The aim is to find the share of Mg replaced by Cd at which CaMg2Sb2 (P-3m1) has a band gap of 0.276 eV, within 0.020 eV. Method: LDA in CP2K. Structures had been relaxed with PBEsol before these calculations. The search is limited to 0, 25, 50 and 75 %, as runs at other settings are not possible.

A run at 50 % yields 0.538 eV. The result is too high, and a single run cannot tell which way to move. At 0 % it is 0.754 eV. The last step went the wrong way. The next run goes to the other side, at 75 %, and gives 0.269 eV. This is within the tolerance of the target, so the search ends.